### Reaching a target mean nearest-neighbour distance in Nb5N6 (P6_3/mcm) by varying the biaxial strain in the (10-10) plane

We want the biaxial strain in the (10-10) plane at which Nb5N6 (P6_3/mcm) has a mean nearest-neighbour distance of 2.1557 Å. A deviation of up to 0.0020 Å is acceptable. The calculations use MACE-MPA-0 in MACE. Only the settings -2.4, -1.6, -0.8 and 0 % are open to us.

At 0 %, the first run yields 2.1679 Å.

At this point the value is too high. A known fact helps here: stretching a crystal usually moves its atoms apart. It points the search toward -1.6 %. The value for -1.6 % is 2.1465 Å.

A straight line through the last two runs reaches the target at about -0.91 %. The nearest available setting is -0.8 %. It gives 2.1570 Å.

This falls within the tolerance. No further runs are needed.